Here, PBE+D3(BJ) calculations in GPAW 26.7.0 locate the pressure that gives ZnCd2SnO4 (Amm2) a volume per atom of 12.9 Å³ to within 0.1 Å³. Runs are possible at 0, 2, 4, 6 and 8 GPa only.

The search begins at 0 GPa, which yields 13.8 Å³. The value so far is too high. Since pressure lowers the volume per atom, the search moves to 4 GPa, which gives 13.2 Å³. A linear estimate from the last two runs puts the target near 6.0 GPa. The run at 6 GPa, the closest setting available, gives 12.9 Å³. This result is close enough to 12.9 Å³, and the search ends after three runs.

The table below lists every run described above, in the order of execution.

\begin{tabular}{lr}
\hline
pressure (GPa) & volume per atom (Å³) \\
\hline
0 & 13.8 \\
4 & 13.2 \\
6 & 12.9 \\
\hline
\end{tabular}